**Tuning the maximum zone-centre phonon frequency without LO shift of VC (WC type) by biaxial strain in the (0001) plane**

At what biaxial strain in the (0001) plane does VC (WC type) have a maximum zone-centre phonon frequency without LO shift of 505.3 cm⁻¹, to within 1.0 cm⁻¹? I find out with calculations in MACE 0.3.16, using MACE-MPA-0. For this question I am restricted to runs at -2, -1, 0, +1 and +2 %.

The run at 0 % comes first and gives 502.2 cm⁻¹.

This lies too low, but from one point I cannot tell which way the setting should move. A second run at +2 % gives 491.1 cm⁻¹.

A straight line through the last two runs reaches the target at about -0.6 %. The nearest setting available is -1 %, which gives 506.0 cm⁻¹.

This is within the tolerance, so I stop here.